This report follows a search among 14 crystals that contain molybdenum. The target is a shear modulus of 75.1 GPa within 5.0 GPa, and we calculate each candidate with PET-MAD-S 1.6 in UPET.

The candidates and their volumes per atom, known from earlier calculations, appear in the table.

```
candidate	structure	volume per atom (Å³)
WMoN2	Pmm2	10.096
WMoBiP3	Cm	17.061
AlIrMo6	P-4m2	15.248
NbMoN2	Cm	10.439
NbMoN2	Imm2	10.435
WMoO4	P2_1/c	10.978
Zr2HfMoF12	R-3m	17.962
NbMo5	P4/mmm	16.114
HfMoAs4	Cm	18.559
TaMo2CN2	P3m1	10.492
Ti2NbMoN4	P2/m	9.912
SrMoGeO6	P312	13.317
WMo2S9	P-3m1	25.353
SrHfMoO6	F-43m	13.878
```

Among crystals that contain molybdenum, a larger volume per atom mostly goes with a lower shear modulus, according to earlier results. The search uses this to pick candidates. We start with TaMo2CN2, which gives 161.8 GPa. The result is too high, so we move to a crystal with a larger volume per atom: HfMoAs4, with 18.559 Å³. It gives 65.1 GPa. The linear estimate through the last two points is a volume per atom of 17.725 Å³. The nearest candidate still open is Zr2HfMoF12, with 17.962 Å³. The result is 30.3 GPa. This time the rule of thumb fails: Zr2HfMoF12 moves the result away from the target. We keep in mind that volume per atom is not all that counts and go on. We are below the target and move to a smaller volume per atom: SrHfMoO6, at 13.878 Å³, yields 75.3 GPa. This crystal is the one the search looks for, so it ends here.